This search concerns 16 films that contain nitrogen, of which one with a density of states near the Fermi level within 0.04 states/eV per atom of 0.96 states/eV per atom is to be found. Each candidate is evaluated separately in Quantum ESPRESSO with PBEsol.

For each candidate, the mean nearest-neighbour distance has been obtained in earlier calculations. These values are listed here.

```
candidate         crystal structure    film  mean nearest-neighbour distance (Å)
ZrN(110)                  rock salt  11.2 Å                                 2.21
TiVN2(110)                   P4/mmm  10.3 Å                                 2.01
ZrTi2CN2(110)                  I4mm   4.4 Å                                 2.08
Zr2Ti2CrN5(010)                Immm   4.4 Å                                 2.09
Zr2HfN3(001)                   Immm  14.4 Å                                 2.21
NbVN2(100)                     Imm2   4.3 Å                                 2.01
Nb6C5N(10-10)                 P-31m  13.8 Å                                 2.17
Zr4CN(100)                     Cmmm   7.6 Å                                 2.24
Nb2CrCN2(010)                  Imm2   6.5 Å                                 2.06
Ti2N(110)                  I4_1/amd   4.4 Å                                 1.95
ZrNb3C2N2(11-20)               P3m1   4.6 Å                                 2.05
HfNb2CN2(001)                  Immm  14.1 Å                                 2.16
Zr2N(100)                    rutile   5.4 Å                                 2.19
ScN(001)                  rock salt  13.4 Å                                 2.19
Ta2N(110)                  I4_1/amd   6.2 Å                                 2.03
V2N(110)                   I4_1/amd   7.0 Å                                 1.90
```

For films that contain nitrogen, earlier results indicate that the density of states near the Fermi level is mostly lower where the mean nearest-neighbour distance is larger. The candidates are chosen on this basis.

A first calculation for Nb6C5N(10-10) gave a density of states near the Fermi level of 0.54 states/eV per atom.

As the last result is too low, ZrNb3C2N2(11-20), with a smaller mean nearest-neighbour distance (2.05 Å), was calculated next and gave 0.73 states/eV per atom.

A straight line through the last two results put the target at a mean nearest-neighbour distance of about 1.90 Å. Of the remaining candidates, V2N(110) came nearest (1.90 Å) and gave 0.95 states/eV per atom.

With this result inside the tolerance, the search among the crystals was concluded after three runs.